The question is at what pressure the lattice thermal conductivity at 300 K of KLaO2 (R-3m) equals 7.9 W/(m K), give or take 0.2 W/(m K). Each run is a PET-MAD-S 1.6 calculation in UPET 0.3.1. Keep in mind that runs are restricted to 0, 2.5, 5 and 7.5 GPa.

A first run at 0 GPa comes out at 4.8 W/(m K). Too low on the first run, at the edge of the range. Only one direction is left to search. With 5 GPa, the result is 7.9 W/(m K). Close enough to the target of 7.9 W/(m K). The search ends after two runs.